**A target elastic constant C33 among crystals that contain copper**

Let's search 12 crystals that contain copper for one whose elastic constant C33 comes to 116.18 GPa, within 9.00 GPa, calculating one candidate at a time with PET-MAD-S 1.6 in UPET 0.3.1.

From earlier calculations we already know the formation energy of each candidate:

```
candidate,structure,formation energy (eV/atom)
TiZnCu2S4,I-42m,-0.9311
ThCu2Ge2,P4/nmm,-0.4984
Cu3Pt2,R-3m,-0.0466
Al2CuAg,P3m1,0.0031
Cu3Au2PdSn6,R3,-0.1181
Al3CuIrMo3,P3m1,-0.1636
Li4CuAsF3,P6/mmm,-1.8058
Li4InCuSn2,R-3m,-0.2491
CuAuSn2,R-3,-0.0478
Cu2HgSiS4,I-4,-0.4936
CuPtIrRu,P3m1,0.0417
Y2CuAuSb4,P-4m2,-0.6965
```

Earlier results for crystals that contain copper show that those with a higher formation energy mostly have a higher elastic constant C33, so we use that to choose. We start with Al3CuIrMo3, whose elastic constant C33 comes out as 320.17 GPa. That is too high, so a crystal with a lower formation energy comes next: TiZnCu2S4, with a formation energy of −0.9311 eV/atom. It gives 98.20 GPa. From a straight line through the last two results, we'd want a formation energy around −0.8689 eV/atom. That points to Y2CuAuSb4 (−0.6965 eV/atom), with a result of 78.09 GPa. Here the rule of thumb fails, since Y2CuAuSb4 ends up further from the target, so something besides the formation energy plays a part. To raise the value, Cu2HgSiS4 was calculated next, its formation energy being −0.4936 eV/atom and thus higher. The result was 96.07 GPa. A straight line through the last two results puts the target at a formation energy of about −0.2667 eV/atom. Of the candidates left, Li4InCuSn2 is nearest, at −0.2491 eV/atom, and gives 110.44 GPa. This is the crystal that meets 116.18 GPa, and we stop.